In this example, runs with PBEsol in VASP 6.6.1 are made at different settings of thickness of a film with (10-10) faces until the mean nearest-neighbour distance of Cd3Se2S (P-3m1) lies within 0.003 Å of 2.533 Å. Calculations are available only at the following settings: 3.4, 6.8, 10.2 and 13.6 Å.

A first calculation at 10.2 Å gives 2.563 Å. With the value above the target and no trend yet known, the next run is at 13.6 Å. It yields 2.571 Å. Since the last step led away from the target, the next run is at 6.8 Å, on the other side. It yields 2.532 Å. This meets the target of 2.533 Å within the tolerance. The search is complete.